How the biaxial strain in the (001) plane sets the volume per atom of Ta2SiGe4Pb (P-42m)

The question here is at which biaxial strain in the (001) plane the volume per atom of Ta2SiGe4Pb (P-42m) comes to 26.689 Å³, to within 0.030 Å³. Calculations with PBE in the unnamed code are used to find it. Only the following settings can be computed: -2, -1, 0, +1 and +2 %.

A first run at −2 % gives a value of 26.337 Å³. The result is too low. Physics helps with the next choice here: stretching a crystal usually gives it more volume. Following this, we move to −1 %, which gives 26.529 Å³. A linear estimate from the last two runs points to about −0.2 %. The nearest setting we can use is 0 %, and it gives 26.709 Å³. This is within the tolerance, so the search ends here.